# Looking through crystals of three elements for a wanted volume per atom

Candidates: 8 crystals of three elements. Wanted: a volume per atom of 17.9 Å³, allowing 0.2 Å³. Each is calculated in turn with revPBE in Quantum ESPRESSO.

The table gives the mean atomic mass of every candidate, already known before the search.

```
candidate,structure,mean atomic mass (u)
MnNiSb,half-Heusler,78
MnPtSb,half-Heusler,124
LaYO3,P3m1,55
HfGeO4,Cmmm,53
LaLuO3,P3m1,72
FePb2H6,Fm-3m,53
FeCo2Ge,Heusler,62
ScMn4Al8,I4/mmm,37
```

For crystals of three elements, a higher mean atomic mass has mostly gone with a larger volume per atom in earlier results. This guides the choice here.

For FeCo2Ge, taken first, the calculated volume per atom is 12.0 Å³. Going to a higher mean atomic mass because the value is too low: MnPtSb, mean atomic mass 124 u, result 20.7 Å³. That is above the target. Moved to a lower mean atomic mass with MnNiSb, at 78 u. Result: 17.8 Å³. Match found: this is the crystal that was looked for. Search closed.